Crystals of space group P2_1/c screened by mean nearest-neighbour distance

Target: a mean nearest-neighbour distance of 2.0665 Å ± 0.0400 Å. Candidates: 17 crystals of space group P2_1/c. Method: r2SCAN, VASP, one candidate per run.

For each candidate the mean atomic mass is known in advance. The table gives these values.

| candidate | mean atomic mass (u) |
|---|---|
| Zn2SiSnO6 | 37 |
| ZnNiS4 | 42 |
| GeSnO4 | 43 |
| NaHSeO4 | 24 |
| Bi2O3 | 93 |
| CuBO2 | 27 |
| Cd2SiGeO6 | 42 |
| AuO | 106 |
| NaBO2 | 16 |
| ZrSe2 | 83 |
| TiRuO4 | 35 |
| K6Si2O7 | 27 |
| Ba2TaBiO6 | 76 |
| Al4RuOs | 67 |
| ZrGeO4 | 38 |
| NaCO2 | 17 |
| Na2TaSbO6 | 44 |

Within crystals of space group P2_1/c, the mean atomic mass and the mean nearest-neighbour distance have so far tended to rise together, those with a higher mean atomic mass mostly having a larger mean nearest-neighbour distance. This informs the selection. NaCO2 is calculated first, giving a mean nearest-neighbour distance of 1.5220 Å. Since the value lies below the target, Al4RuOs is chosen for its higher mean atomic mass of 67 u. Its result is 2.5664 Å. On a linear estimate the target corresponds to a mean atomic mass of about 43 u. Among those left, GeSnO4 lies closest with 43 u. Its result is 1.9155 Å. The last two results, taken on a straight line, point to a mean atomic mass of about 49 u. The next candidate is therefore Na2TaSbO6 (44 u), giving 2.0501 Å. The result matches the target of 2.0665 Å, so this crystal is the one looked for, found after four runs.